## Finding a desired ionisation energy among films that contain oxygen

This search covers 13 films that contain oxygen. We seek an ionisation energy of 6.443 eV within 0.100 eV. Each candidate is calculated in turn with PBEsol in the unnamed code. Known values of mean nearest-neighbour distance from earlier calculations:

| candidate | crystal structure | film | mean nearest-neighbour distance (Å) |
|---|---|---|---|
| SiGeO4(100) | C2/m | 13.1 Å | 1.7886 |
| Sc2O3(100) | C2/m | 22.5 Å | 2.0289 |
| BaO(001) | rock salt | 11.0 Å | 2.5321 |
| ZrHfO4(100) | Pmmn | 5.4 Å | 2.0621 |
| GdNbO4(101) | I4_1/a | 9.4 Å | 1.9421 |
| Ga2O3(001) | C2/m | 5.6 Å | 1.8325 |
| Sr2ZrHfO6(100) | I4/m | 5.7 Å | 2.0798 |
| ZnMoO4(110) | P2/c | 10.8 Å | 1.8224 |
| GeO2(001) | P4_12_12 | 10.8 Å | 1.7275 |
| SrBiIO2(100) | Cmcm | 11.7 Å | 2.4415 |
| Zn2GaNO2(100) | Cmc2_1 | 9.6 Å | 1.9104 |
| PbO2(100) | Pbcn | 10.1 Å | 2.1214 |
| CoAgO2(11-20) | R-3m | 5.7 Å | 1.8911 |

For films that contain oxygen, mean nearest-neighbour distance and ionisation energy mostly move in opposite directions in earlier results. A larger mean nearest-neighbour distance therefore suggests a lower ionisation energy.

A first calculation, for BaO(001), gives 3.122 eV.

Since the value is too low, we try Sc2O3(100). Its mean nearest-neighbour distance of 2.0289 Å is smaller. The result is 6.541 eV.

This is the crystal sought. In total, two runs were made.